**Matching a required band gap within a set of crystals of space group R3m that contain sulfur**

Here is a search problem. Which of these 13 crystals of space group R3m that contain sulfur has a band gap of 0.9 eV to within 0.1 eV? We answer it with FLEUR at the PBEsol level, one candidate after another. The atomic positions and cell shapes were taken from a relaxation with r2SCAN. The table below gives the mean atomic mass of each candidate, which is known beforehand.

```
candidate   mean atomic mass (u)
Zn3Be2TeS4                    47
GeSnSeS                       76
Cd5TeSeS3                     86
Hg5TeSeS3                    131
Zn5TeSeS3                     63
CdSnTeS                       98
CuSbS2                        62
Zn3Cd2TeS4                    68
Na3SbSeS3                     46
VCu3SeS3                      52
GePbTeS                      110
ZnBeS2                        35
Mg2Zn3TeS4                    50
```

For crystals of space group R3m that contain sulfur, earlier results show the mean atomic mass and the band gap mostly moving in opposite directions, so a higher mean atomic mass suggests a smaller band gap. That guides our choice. Starting with CuSbS2, we get 0.0 eV. This is too low, so a crystal with a lower mean atomic mass is chosen next: ZnBeS2, with a mean atomic mass of 35 u. It gives 2.7 eV. A linear estimate from the last two results suggests a mean atomic mass of roughly 53 u. We take VCu3SeS3, whose mean atomic mass of 52 u is nearest, and get 0.9 eV. The result is close enough, so the search can stop here with this crystal.